Dependence of the electron affinity of BiSbTe3 (single layer) on biaxial strain in its plane

This experiment determines, with PBEsol+D3(BJ) in GPAW 26.7.0, the biaxial strain in its plane at which BiSbTe3 (single layer) has an electron affinity within 0.020 eV of 4.562 eV. The structures used here come from an earlier relaxation carried out with PBEsol. Only the settings 0, +0.8, +1.6 and +2.4 % are available for the calculations.

The first run is made at 0 % and gives 4.165 eV. Since the result at the extreme setting was already too low, the search continues on the one remaining side with +1.6 %, which gives 4.436 eV.

On a linear estimate the target lies at about +2.34 %. Of the settings available, +2.4 % is nearest. It gives 4.565 eV. This meets the target of 4.562 eV within the tolerance, and the search stops here.